For Pt (fcc), runs with PBEsol in the unnamed code search for the strain along [110] under uniaxial stress that brings the volume per atom to 15.032 Å³, within 0.005 Å³. Runs are possible only at 0, +1.5, +3 and +4.5 %.

The search begins at +3 %, with a result of 15.108 Å³. Next is 0 %, chosen because stretching a crystal usually gives it more volume and the value so far is too high. It gives 15.034 Å³. The target of 15.032 Å³ is met within the tolerance, and the search is complete after two runs.